**Biaxial strain in the (001) plane and the strain normal to the plane of ZnAu (CsCl type)**

For ZnAu (CsCl type), the aim is a strain normal to the plane of 1.902 % within 0.400 %, reached by varying the biaxial strain in the (001) plane. The runs use PBEsol in VASP. Calculations are available only at the settings -2, -1, +1 and +2 %.

The first run, at +1 %, gives −2.012 %.

It is known that a crystal that is stretched in a plane usually gets thinner across it. As the result so far is too low, the search moves to −1 %, where the value is 2.127 %.

With the result inside the tolerance, the search is complete after two runs.